We want to find the pressure that brings the mean nearest-neighbour distance of Li5BrCl4 (I4/mmm) to 2.32 Å, within 0.01 Å. The mean nearest-neighbour distance is calculated with r2SCAN+rVV10, using the unnamed code. Calculations can be run only at the following settings: 0, 4, 8, 12 and 16 GPa.

A first run at 12 GPa gives 2.36 Å.

With the result too high, the choice of the next setting follows from the fact that pressure usually brings the atoms closer together. Running 16 GPa gives 2.32 Å. That result is close enough to 2.32 Å, and the search stops.